# The share of O replaced by N needed for a given lattice parameter b of Li2PdO2 (Immm)

The aim is a lattice parameter b of 3.8150 Å for Li2PdO2 (Immm), within 0.0009 Å, by changing the share of O replaced by N. Each setting was calculated with PET-OMat-S, using UPET 0.3.1. Since the calculations can only be done at 0, 4.17, 6.25 and 10 %, the question really comes down to which of these settings gets closest.

Starting at 6.25 %, the value is 3.8072 Å. This is below the target. With only one point it is not clear in which direction to move, so I tried 0 % next, which gives 3.7973 Å.

The last two points, joined by a straight line, hit the target at about 11.2 %. The nearest setting to that is 10 %, which comes out at 3.8154 Å. The run at 10 % gives 3.8154 Å, which is within the tolerance. That makes three runs altogether.